Question: at which share of Ag replaced by Na does the lattice parameter a of LiAgS (half-Heusler) reach 6.2384 Å, within 0.0090 Å? Answered by calculations with SevenNet-0 in SevenNet 0.13.0. Runs can be made only at 0, 25, 50, 75 and 100 %.

Run 1 (75 %): 6.1719 Å. Below the target, with no direction known from a single run. Run 2, at 50 %: 6.1251 Å. The step moved away from the target. Reversing, to 100 %, gives 6.2337 Å. The target is 6.2384 Å, and this result is within the tolerance. Total: three runs.

Table of runs, in the order performed:

| share replaced (%) | a (Å) |
|---|---|
| 75 | 6.1719 |
| 50 | 6.1251 |
| 100 | 6.2337 |